## The biaxial strain in the (010) plane required for a target density of Y3Sc2InN6 (Cm)

At which biaxial strain in the (010) plane does the density of Y3Sc2InN6 (Cm) reach 5.830 g/cm³, within 0.010 g/cm³? PET-OMat-S calculations in UPET 0.3.1 answer this. Calculations are available only at the following settings: -2.25, -1.5, -0.75 and 0 %.

At 0 %, the first run yields 5.742 g/cm³. The value so far is too low. Since stretching a crystal usually lowers its density, the next run uses -1.5 %, which gives 5.870 g/cm³. Drawing a straight line through the last two results puts the target near -1.03 %. At -0.75 %, the nearest setting, the value is 5.806 g/cm³. The search ends without a setting that meets the target. The settings -1.5 % and -0.75 % are adjacent, and their results enclose 5.830 g/cm³, yet both lie outside the tolerance. Of the two, -0.75 % comes closest with 5.806 g/cm³. Interpolating linearly gives about -1.03 %.